The target is a surface energy of 0.13 J/m², with a tolerance of 0.03 J/m². There are 11 films that contain magnesium to choose from. We calculate them one at a time, with SevenNet-0 in SevenNet. Before we start, let us look at what is known. Earlier calculations provide the mean nearest-neighbour distance of each candidate. The table lists them.

```json
[
  {"candidate": "MgSnN2(11-20)", "crystal structure": "P-6m2", "film": "3.7 Å", "mean nearest-neighbour distance (Å)": 2.09},
  {"candidate": "Mg2Ti3O8(100)", "crystal structure": "C2/m", "film": "4.9 Å", "mean nearest-neighbour distance (Å)": 1.90},
  {"candidate": "MgZn2Te3(11-20)", "crystal structure": "P3m1", "film": "4.4 Å", "mean nearest-neighbour distance (Å)": 2.64},
  {"candidate": "Mg2Pb(110)", "crystal structure": "antifluorite", "film": "4.9 Å", "mean nearest-neighbour distance (Å)": 3.08},
  {"candidate": "Mg2Sn(111)", "crystal structure": "antifluorite", "film": "7.9 Å", "mean nearest-neighbour distance (Å)": 2.89},
  {"candidate": "MgCd3Te2Se2(11-20)", "crystal structure": "P3m1", "film": "9.0 Å", "mean nearest-neighbour distance (Å)": 2.68},
  {"candidate": "MgZn3O4(010)", "crystal structure": "Cm", "film": "8.2 Å", "mean nearest-neighbour distance (Å)": 1.94},
  {"candidate": "MgMnGe(001)", "crystal structure": "P4/nmm", "film": "6.4 Å", "mean nearest-neighbour distance (Å)": 2.57},
  {"candidate": "MgGeP2(110)", "crystal structure": "I-42d", "film": "6.1 Å", "mean nearest-neighbour distance (Å)": 2.35},
  {"candidate": "MgSnAs2(110)", "crystal structure": "I-42d", "film": "8.6 Å", "mean nearest-neighbour distance (Å)": 2.62},
  {"candidate": "MgSnPbSe3(11-20)", "crystal structure": "P3m1", "film": "4.1 Å", "mean nearest-neighbour distance (Å)": 2.71}
]
```

Earlier results for films that contain magnesium show a trend. Those with a larger mean nearest-neighbour distance mostly have a lower surface energy. We use this to guide our choice. First we calculate MgCd3Te2Se2(11-20). The result is 0.19 J/m². The target is lower than this. We move to a crystal with a larger mean nearest-neighbour distance. That is MgSnPbSe3(11-20), at 2.71 Å. The result is 0.12 J/m². So this crystal matches the target of 0.13 J/m². We can stop the search now.